Goal: find the strain along [11-20] under uniaxial stress at which the minimum direct gap of Mg3Zn3SeS5 (P3m1) reaches 1.99 eV, within 0.01 eV. We run PBE calculations in SIESTA. Before these calculations, another method, r2SCAN, relaxes the crystal structures. The only settings we can calculate are -2.25, -1.5, -0.75 and 0 %.

At 0 % the calculation returns 2.09 eV. The first run sits at an end of the available settings and comes out too high. That leaves settings on one side only. Next is −0.75 %, which gives 2.06 eV.

We fit a straight line to the last two runs, which hits the target near −2.50 %. The run at −2.25 %, closest to that, gives 1.99 eV. The result falls within the tolerance, and the search ends.

All runs so far appear here in order:

| strain (%) | minimum direct gap (eV) |
|---|---|
| 0 | 2.09 |
| −0.75 | 2.06 |
| −2.25 | 1.99 |